## Volume per atom of Mg2Cd3Te5 (I-4m2) as a function of share of Cd replaced by Hg

To find the share of Cd replaced by Hg that gives Mg2Cd3Te5 (I-4m2) a volume per atom of 34.68 Å³ (within 0.01 Å³), we ran a series of r2SCAN calculations in the unnamed plane-wave code. Only the settings 0, 16.7, 66.7, 83.3 and 100 % can be used here, so any value in between has to be judged from these runs.

We start at 66.7 %. This gives 34.74 Å³. Too high. One run is not enough to know which way to go, so the next run is at 83.3 %. It gives 34.76 Å³. A straight line through the last two runs reaches the target at about 17 %. The nearest available setting is 16.7 %, which gives 34.68 Å³. This is acceptably close to the target of 34.68 Å³, so the search is complete.